For WS2 (R3m), which share of S replaced by Se brings the density to 7.88 g/cm³, give or take 0.08 g/cm³? We find out by running PBE+D3(BJ) in VASP. In this set of calculations, runs are possible at 0, 25, 50, 75 and 100 % and nowhere in between.

A first run at 75 % comes out at 9.13 g/cm³. The value is too high, and one run alone does not show the direction, so we add a run at 25 %. Result: 8.35 g/cm³. Right direction, too small a step. Going on to 0 % gives 7.90 g/cm³. That is within the tolerance, so the search ends here after three runs.

The following table gathers the runs discussed above and keeps the order in which they were run.

| share replaced (%) | density (g/cm³) |
|---|---|
| 75 | 9.13 |
| 25 | 8.35 |
| 0 | 7.90 |